The search covers 14 crystals of three elements and looks for a Young's modulus of 144.9 GPa within 10.0 GPa. Each candidate is calculated in turn with PET-OMAD-S in UPET.

Each candidate's volume per atom, as obtained in earlier calculations, is given here.

\begin{tabular}{lrr}
\hline
candidate & structure & volume per atom (Å³) \\
\hline
Y2Ge2O7 & C2/m & 14.0 \\
HfSnS4 & P2\_1 & 21.1 \\
Ti3NbGe4 & Pmmm & 15.8 \\
Mg4GeSn & P4/mmm & 23.5 \\
TaVSe5 & P-1 & 20.8 \\
Ta2NbC3 & C2/m & 11.0 \\
ZrPt2Si2 & I4/mmm & 15.7 \\
Ni3Pb2Se2 & R-3m & 18.2 \\
Mo6SiGe & Pm-3 & 14.6 \\
AlGa3P4 & R3m & 20.2 \\
HfSnO4 & I4\_1md & 12.3 \\
Na2AuSn & F-43m & 20.8 \\
InAgSe2 & R-3m & 21.7 \\
CaMgSi & P4/nmm & 22.7 \\
\hline
\end{tabular}

Among crystals of three elements, earlier results show that a larger volume per atom mostly goes with a lower Young's modulus. This guides the choice of candidates.

The first candidate is InAgSe2, with a Young's modulus of 64.7 GPa.

The result lies below the target, so the search moves to a smaller volume per atom. Ni3Pb2Se2, at 18.2 Å³, gives 64.9 GPa.

Too low. A candidate with a smaller volume per atom is next, Mo6SiGe (14.6 Å³), which gives 328.1 GPa.

From a straight line through the last two runs, the target lies near a volume per atom of 17.1 Å³. Ti3NbGe4 (15.8 Å³) is nearest among the rest and gives 106.0 GPa.

Linear estimate: volume per atom of about 15.6 Å³. Nearest remaining candidate: ZrPt2Si2 (15.7 Å³), giving 151.4 GPa.

This is the crystal being looked for. The search ends after five runs.